Picking a crystal from the films with (11-20) faces by its ionisation energy

Question for this entry: which of the 10 films with (11-20) faces reaches an ionisation energy of 5.05 eV (within 0.05 eV)? Each candidate gets its own PBEsol calculation in Quantum ESPRESSO.

From earlier calculations I already have the band gap of each candidate:

| candidate | crystal structure | film | band gap (eV) |
|---|---|---|---|
| Zn4CdSeS4(11-20) | R3m | 3.9 Å | 2.51 |
| InBSbN(11-20) | P3m1 | 3.6 Å | 0.70 |
| AlGaIn3As5(11-20) | R3m | 6.3 Å | 0.35 |
| ZnHg4Se5(11-20) | R3m | 6.4 Å | 0.82 |
| MgSe(11-20) | wurtzite | 8.4 Å | 2.83 |
| YCuO2(11-20) | R-3m | 3.5 Å | 2.49 |
| NaBiSe2(11-20) | R3m | 9.8 Å | 1.33 |
| Zn2TeSe(11-20) | P3m1 | 6.2 Å | 2.13 |
| Al2GaInP4(11-20) | P3m1 | 9.8 Å | 1.50 |
| Ga2In2SbAsP2(11-20) | – | 8 Å, Sb at the surface | 1.26 |

Earlier results for films with (11-20) faces show that those with a larger band gap mostly have a higher ionisation energy. I use this to choose the next candidate.

The first candidate is InBSbN(11-20), and its ionisation energy comes out as 4.55 eV.

That is too low, so next is a crystal with a larger band gap: Al2GaInP4(11-20), at 1.50 eV. It gives 5.51 eV.

The linear estimate from the last two results is a band gap of about 1.12 eV. The closest remaining candidate is Ga2In2SbAsP2(11-20), at 1.26 eV, which gives 5.03 eV.

Good enough: this crystal meets the target, and it took three runs.